Out of 9 crystals of space group Cm, which one has a formation energy of -0.420 eV/atom (within 0.050 eV/atom)? To find out, we calculated the formation energy for the candidates one after the other, using PBE in Quantum ESPRESSO 7.5. The table below lists the volume per atom of each candidate, taken from earlier calculations.

| candidate | volume per atom (Å³) |
|---|---|
| Y2Sc3AlN6 | 12.200 |
| NaSiGeN3 | 11.673 |
| Al4Sb3P | 27.513 |
| Y2In3BN6 | 14.898 |
| Al5In2As6P | 24.668 |
| GeC | 12.488 |
| Ga2In3As2P3 | 25.421 |
| ZrHf3O8 | 14.764 |
| Ga3In2P5 | 22.930 |

For crystals of space group Cm, a larger volume per atom usually goes along with a higher formation energy, based on earlier results. This helped us choose the next candidate.

We started with Ga3In2P5, which gives -0.335 eV/atom.

Since this is too high, the next candidate should have a smaller volume per atom. We chose ZrHf3O8 (14.764 Å³) and got -3.428 eV/atom.

This is too low, so next we tried a crystal with a larger volume per atom: Y2In3BN6, whose volume per atom is 14.898 Å³. It gives -0.391 eV/atom.

Since this is within the tolerance of the target, we can stop here.